# Finding the biaxial strain in the (0001) plane at which MgZnO2 (P3m1) reached the volume per atom we wanted

We wanted to find the biaxial strain in the (0001) plane at which MgZnO2 (P3m1) had a volume per atom of 12.086 Å³, give or take 0.010 Å³. For that we ran PBE+D3(BJ) in GPAW. Only the settings 0, +1, +2 and +3 % are admissible for the calculations.

We started at +3 % and got 12.176 Å³.

Since stretching a crystal usually gives it more volume, and our value was too high, we went to +2 % next. It came out at 12.151 Å³.

A straight line through the last two runs reached the target at about -0.6 %. The nearest setting available was 0 %, and it gave 11.984 Å³.

The linear estimate from the last two runs put the target at about +1.2 %, so we went to +1 %, the nearest available setting. That gave 12.080 Å³.

So we had hit the target within the tolerance and stopped.